The task is to pick, from 11 films with (10-10) faces, a crystal whose net spin moment per atom is 1.80 μB, give or take 0.06 μB. Each candidate is calculated in turn with PBE, using VASP. The following table gives one value per candidate: its mean nearest-neighbour distance, as found in earlier calculations.

| candidate | crystal structure | film | mean nearest-neighbour distance (Å) |
|---|---|---|---|
| CoAg(10-10) | R-3m | 6.3 Å | 2.52 |
| Al2Co(10-10) | P-3m1 | 4.8 Å | 2.47 |
| Nb2MoN3(10-10) | – | 8 Å, Mo at the surface | 2.15 |
| MgNiO2(10-10) | R-3m | 3.5 Å | 1.99 |
| Zn3CuO4(10-10) | – | 11 Å, Cu at the surface | 1.94 |
| MnBi(10-10) | NiAs type | 3.7 Å | 2.81 |
| NiPd(10-10) | R-3m | 3.9 Å | 2.49 |
| CrTe(10-10) | NiAs type | 3.6 Å | 2.81 |
| NiPt(10-10) | R-3m | 3.9 Å | 2.50 |
| Ni3Cu(10-10) | – | 9 Å, Cu at the surface | 2.48 |
| Ti3TeS2(10-10) | – | 8 Å, Te at the surface | 2.46 |

Among films with (10-10) faces, a larger mean nearest-neighbour distance mostly goes together with a larger net spin moment per atom, as earlier results show. This gives us a useful hint for choosing the next candidate.

Our first choice is Zn3CuO4(10-10), and the calculation gives 0.09 μB. Too low, so next comes MnBi(10-10) with a larger mean nearest-neighbour distance of 2.81 Å, giving 1.80 μB. This lies close enough to 1.80 μB, so the search ends with this crystal after two runs.